Exercise: search 11 crystals of space group Cm for a shear modulus of 17.6 GPa. The tolerance is 2.0 GPa. We calculate one candidate at a time with PET-OMat-S in UPET.

For each candidate, the volume per atom is known from earlier work. We list them here.

| candidate | volume per atom (Å³) |
|---|---|
| Al5GaP5N | 18.863 |
| Ni3CuSn2Bi | 17.519 |
| Al5InAs3P3 | 23.038 |
| Co3NiRuSi10 | 13.378 |
| Co3Rh2Ir | 12.700 |
| WMoN3F3 | 16.060 |
| GaInS3 | 25.252 |
| Ge6SnPbTe8 | 29.995 |
| Ga5AsP3N | 19.269 |
| NiCu2Pt | 12.641 |
| Pd8Si5Ge3 | 15.670 |

We can use a trend found in earlier results for crystals of space group Cm. In these crystals, the shear modulus is mostly lower where the volume per atom is larger. That guides our choice.

A first calculation for Al5InAs3P3 yields a shear modulus of 39.9 GPa.

We are above the target. We therefore move to a larger volume per atom. The candidate Ge6SnPbTe8 has 29.995 Å³ and gives 17.8 GPa.

This is within the tolerance. So this crystal is the one we were looking for.